Among 10 crystals that contain barium, the task is to find one with a formation energy of -0.6227 eV/atom, within 0.0900 eV/atom. Candidates were run with MACE-MPA-0 in MACE 0.3.16, one by one. Earlier calculations give the following values of volume per atom for the candidates.

<table>
<tr><th>candidate</th><th>volume per atom (Å³)</th></tr>
<tr><td>BaSnTe2 (R-3m)</td><td>38.42</td></tr>
<tr><td>Ba3CaRu2Se9 (P-3m1)</td><td>27.62</td></tr>
<tr><td>BaLaTiAlO6 (F-43m)</td><td>12.06</td></tr>
<tr><td>BaCaRu2O6 (Imm2)</td><td>12.68</td></tr>
<tr><td>Ba2InOsO6 (Fm-3m)</td><td>14.55</td></tr>
<tr><td>BaSrHfNbO6 (F-43m)</td><td>14.30</td></tr>
<tr><td>Ba3ZrNb2O9 (P-3m1)</td><td>14.68</td></tr>
<tr><td>BaAgBi (P6_3/mmc)</td><td>33.64</td></tr>
<tr><td>Ba4Se3S5 (P1)</td><td>32.14</td></tr>
<tr><td>BaTi2PbO6 (Amm2)</td><td>13.31</td></tr>
</table>

The choice is guided by earlier results for crystals that contain barium. In these, crystals with a larger volume per atom mostly also have a higher formation energy.

1. The search begins with BaLaTiAlO6, which gives -3.2830 eV/atom.
2. The value falls short, which points to a crystal with a larger volume per atom. Next is BaAgBi (33.64 Å³), giving -0.6662 eV/atom.

This crystal meets the target of -0.6227 eV/atom and is the one we wanted. The search took two runs.